For Mg3Sb2P4 (P-43m), the biaxial strain in the (001) plane giving a density of 3.09 g/cm³ within 0.01 g/cm³ is located with MACE-MPA-0 calculations in MACE 0.3.16. The accessible settings are limited to 0, +1.2, +2.4 and +3.6 %.

We start at 0 %, which gives 3.18 g/cm³. The result is too high. It is known that stretching a crystal usually lowers its density, which points to +2.4 %. The run at +2.4 % gives 3.13 g/cm³. A straight line through the last two runs reaches the target at about +4.3 %. The nearest available setting, +3.6 %, gives 3.10 g/cm³. The result matches the target of 3.09 g/cm³ within tolerance, and no further runs are needed.